The biaxial strain in the (10-10) plane is varied until the mean nearest-neighbour distance of SiGe (P-6m2) comes to 2.3578 Å, within 0.0010 Å. The runs use MS2 in GPAW. Only -1.5, -1, -0.5 and 0 % are possible as settings for the runs.

The first run, at -1 %, gives 2.3656 Å.

So far the result is too high. It is known that stretching a crystal usually moves its atoms apart. This points to -1.5 % as the next setting, which gives 2.3583 Å. That lies within the tolerance around the target of 2.3578 Å. The search stops here.